Looking through crystals that contain gallium for a given mean nearest-neighbour distance

We search 12 crystals that contain gallium for a mean nearest-neighbour distance of 2.26 Å, within 0.02 Å, calculating one candidate at a time with PBE in VASP 6.6.1. Here is the mean atomic mass for all the candidates, known before we begin:

```
candidate,structure,mean atomic mass (u)
SmGa3Pd,I-4m2,93.2
Ga2Co,P4/mmm,66.1
GaAg2Sn,P-6m2,101.0
Sc2GaN3,I4/mmm,33.6
Mg2GaTl,F-43m,80.7
Sc2Ta2AlGa3Si4,C2,66.7
GaInAg2Te4,Ama2,113.8
YScGaN3,Pmmm,40.9
GaAgTe2,P-42_1m,108.2
Al3Ga2Sb2As3,R3m,68.9
Ga3InSb2As2,Cmm2,89.7
GaIn5P6,P31m,69.1
```

For crystals that contain gallium, earlier results tell us something useful: when the mean atomic mass is higher, the mean nearest-neighbour distance is mostly larger too. So we let the mean atomic mass steer the search.

We begin with Ga2Co and get 2.50 Å. That lands too high. We choose YScGaN3, which has a lower mean atomic mass of 40.9 u, and get 2.25 Å. So this is the crystal we are looking for, and we stop after two runs.